Finding the number of layers that gives Cu2WP2Cl2 (Fmm2) a chosen energy above the bulk

This section looks for the number of layers that gives Cu2WP2Cl2 (Fmm2) an energy above the bulk of 0.444 J/m², allowing a tolerance of 0.002 J/m². The calculations were carried out with r2SCAN+D3(BJ) in the unnamed code. In practice, runs were possible at the following settings and no others: 1, 2, 3 and 4 layers.

The first run, at 3 layers, gives 0.440 J/m².

This is too low, and one run does not show which way to go, so a second run was made at 4 layers. It gives 0.444 J/m².

This is close enough to 0.444 J/m² to meet the tolerance, and so the search ended.